Searching crystals with the cubic perovskite structure that contain oxygen for a crystal of given Debye temperature

Which of 12 crystals with the cubic perovskite structure that contain oxygen has a Debye temperature of 768.4 K, within 10.0 K? The Debye temperature is computed one candidate at a time with LDA in Quantum ESPRESSO. The mean atomic mass is already known for each candidate:

<table>
<tr><th>candidate</th><th>mean atomic mass (u)</th></tr>
<tr><td>NaTaO3</td><td>50</td></tr>
<tr><td>PbTiO3</td><td>61</td></tr>
<tr><td>CaSiO3</td><td>23</td></tr>
<tr><td>CaGeO3</td><td>32</td></tr>
<tr><td>PbGeO3</td><td>66</td></tr>
<tr><td>TaAgO3</td><td>67</td></tr>
<tr><td>KTaO3</td><td>54</td></tr>
<tr><td>BaNbO3</td><td>56</td></tr>
<tr><td>BaTaO3</td><td>73</td></tr>
<tr><td>BaZrO3</td><td>55</td></tr>
<tr><td>NaMoO3</td><td>33</td></tr>
<tr><td>SiPbO3</td><td>57</td></tr>
</table>

Earlier results for crystals with the cubic perovskite structure that contain oxygen show that a higher mean atomic mass mostly goes with a lower Debye temperature, which guides the choice here. I started with PbGeO3. Its Debye temperature comes out as 522.8 K. As the value fell short of the target, NaMoO3, whose mean atomic mass is lower at 33 u, was calculated next and gave 692.3 K. Fell short. Next, CaSiO3, whose mean atomic mass is lower at 23 u, gives 1007.6 K. Linear estimate: the target sits at a mean atomic mass near 31 u. Of the remaining candidates, CaGeO3 (32 u) is closest, giving 770.3 K. This crystal fits, so the search stops.